# Finding the pressure that gives InBSb2 (P3m1) a chosen volume per atom

At what pressure does the volume per atom of InBSb2 (P3m1) reach 22.45 Å³, within 0.20 Å³? Calculations with PBEsol in SIESTA answer this. Only a limited set of settings is available. It consists of 0, 1.5, 3, 4.5 and 6 GPa.

The search begins at 0 GPa, with a result of 25.96 Å³. We know that pressure lowers the volume per atom. The current value is too high. This points to 3 GPa as the next setting. The result is 24.67 Å³. That step went the right way, but not far enough. So 6 GPa, further on, comes next. It gives 22.39 Å³. This is within the tolerance. The search ends. Between the runs, an interpolation puts exactly 22.45 Å³ at about 5.92 GPa.